Which biaxial strain in the (0001) plane puts the maximum atomic spin moment of GaFe3 (P6_3/mmc) where we want it

We want the biaxial strain in the (0001) plane at which GaFe3 (P6_3/mmc) has a maximum atomic spin moment of 2.137 μB, give or take 0.003 μB. The runs below use PBEsol in GPAW. The choice is limited to -1.5, 0, +1.5 and +3 %, so any answer has to be one of those.

A first calculation at +3 % comes out at 2.146 μB. Too high on the first try, and that try was already at one end of the range. So the remaining candidates all lie on one side, and the next run uses +1.5 %, giving 2.139 μB. The result is within the tolerance around the target, which ends the search after two runs.